This memo describes a search among 8 crystals of space group I-4 for one with a band gap on the k-point mesh of 2.4 eV, within 0.1 eV. Candidates are calculated one by one with PBE+U in VASP 6.6.1. Zero stands for any gap under 0.1 eV.

The candidates and their formation energy, as obtained in earlier calculations, are listed in the table below.

| candidate | formation energy (eV/atom) |
|---|---|
| Gd8BiSb5 | −0.99 |
| Li2ZrMnF8 | −3.55 |
| Gd5AgS8 | −2.09 |
| ZrMnCu2F8 | −2.79 |
| K2BaV4O12 | −2.54 |
| Cr2AgReO8 | −1.62 |
| Gd2MoGeO8 | −2.93 |
| Li2ZrFeF8 | −3.44 |

For crystals of space group I-4, earlier results indicate that the band gap on the k-point mesh is mostly smaller where the formation energy is higher. This trend is used to select the next candidate.

1. The initial candidate is ZrMnCu2F8, which gives 0.6 eV.
2. The result lies below the target, so Li2ZrMnF8 is taken next because of its lower formation energy of −3.55 eV/atom. It gives 5.0 eV.
3. A straight line through the last two results puts the target at a formation energy of about −3.10 eV/atom. Of the remaining candidates, Gd2MoGeO8 comes nearest (−2.93 eV/atom), and it gives 2.8 eV.

After three runs, no untried candidate lies within the expected range of formation energy, which runs from −2.93 eV/atom to −2.79 eV/atom. The nearest value recorded was 2.8 eV, for Gd2MoGeO8. The search therefore ends here without a result.